This section searches 10 films that contain indium for a surface energy of 1.38 J/m², with a tolerance of 0.03 J/m². We compute the surface energy of one candidate after another with HSE06 in the unnamed plane-wave code. Previous calculations provide the mean nearest-neighbour distance of all candidates, and the following table summarizes them.

<table>
<tr><th>candidate</th><th>crystal structure</th><th>film</th><th>mean nearest-neighbour distance (Å)</th></tr>
<tr><td>InCdAgSe3(010)</td><td>Cm</td><td>8.5 Å</td><td>2.5726</td></tr>
<tr><td>In2S3(11-20)</td><td>R-3c</td><td>13.1 Å</td><td>2.5231</td></tr>
<tr><td>In4AsP3(11-20)</td><td>P3m1</td><td>8.4 Å</td><td>2.5299</td></tr>
<tr><td>In2O3(11-20)</td><td>R-3c</td><td>8.3 Å</td><td>2.0839</td></tr>
<tr><td>In2CuAgTe2Se2(100)</td><td>C2</td><td>12.2 Å</td><td>2.5594</td></tr>
<tr><td>InAg2BS4(100)</td><td>I-4</td><td>8.3 Å</td><td>2.1164</td></tr>
<tr><td>ScInS2(11-20)</td><td>P6_3/mmc</td><td>5.5 Å</td><td>2.5770</td></tr>
<tr><td>ZnInAsTe(11-20)</td><td>R3m</td><td>8.6 Å</td><td>2.5360</td></tr>
<tr><td>Mg2InCuS4(100)</td><td>I-42m</td><td>11.2 Å</td><td>2.3926</td></tr>
<tr><td>ZnInAsSe(11-20)</td><td>R3m</td><td>4.2 Å</td><td>2.4526</td></tr>
</table>

The choice of the next candidate follows a trend seen in earlier results for films that contain indium: a larger mean nearest-neighbour distance mostly comes with a lower surface energy.

We take Mg2InCuS4(100) first and obtain a surface energy of 1.14 J/m². The value lies below the target. We therefore choose InAg2BS4(100), with a smaller mean nearest-neighbour distance of 2.1164 Å, and obtain 0.62 J/m². The result for InAg2BS4(100) moves away from the target, against the rule of thumb, so the mean nearest-neighbour distance is not all that counts. We continue the search. We are below the target and move to In2O3(11-20), whose mean nearest-neighbour distance of 2.0839 Å is smaller. This gives 1.36 J/m². Here the result agrees with the target of 1.38 J/m², which identifies this crystal as the one sought.